A target minimum direct gap among crystals of space group Cm that contain sulfur

Task: among 13 crystals of space group Cm that contain sulfur, find one whose minimum direct gap is 1.75 eV, within 0.09 eV. Candidates are computed one after another. We use r2SCAN in VASP 6.6.1. The structures used here come from a relaxation with PBEsol.

Below, each candidate appears with its known mean atomic mass.

| candidate | mean atomic mass (u) |
|---|---|
| HfSeS | 96.51 |
| Cd5PbSe3S3 | 91.86 |
| Mg2ZnCdS4 | 44.33 |
| Zr4Se3S5 | 63.51 |
| Ge4Te2SeS | 82.09 |
| Cd3HgS4 | 83.26 |
| Hf3TeSe4S | 112.33 |
| CaMg2CdS4 | 41.17 |
| Sn3TeSe4S | 92.41 |
| Ge5Te4S | 90.56 |
| Cs2RbKS6 | 58.27 |
| Al3GaS6 | 34.30 |
| ZnPbS2 | 84.17 |

The choice rests on earlier results for crystals of space group Cm that contain sulfur. There, a higher mean atomic mass mostly comes with a smaller minimum direct gap. Zr4Se3S5 is calculated first. Its minimum direct gap is 0.35 eV. The value falls short of the target. We pick a lower mean atomic mass. Al3GaS6 has 34.30 u and yields 2.27 eV. A linear estimate asks for a mean atomic mass of about 42.21 u. Of the remaining crystals, CaMg2CdS4 is nearest, with 41.17 u. This gives 3.19 eV. The value for CaMg2CdS4 moved further from the target. The tendency with mean atomic mass does not hold here. The search proceeds. To bring the value down, the next pick had a higher mean atomic mass. It was Cs2RbKS6, whose mean atomic mass was 58.27 u, and the result was 1.82 eV. The result meets 1.75 eV. So this crystal is the answer.